### Finding the share of Mn replaced by W that gives MnB2 (R-3m) the wanted density of states near the Fermi level

For MnB2 (R-3m) I looked for the share of Mn replaced by W that gives a density of states near the Fermi level of 0.622 states/eV per atom, accepting a deviation of up to 0.020 states/eV per atom. The calculations were done with r2SCAN-L in VASP. All structures used here had already been relaxed with r2SCAN. My runs are limited to 0, 50, 75 and 100 %.

The first run, at 75 %, gives 0.333 states/eV per atom.

The value is below the target. With only one point I cannot tell which way to move, so I ran a second calculation at 0 %, which gives 0.609 states/eV per atom.

This value is acceptable, and I stopped the search.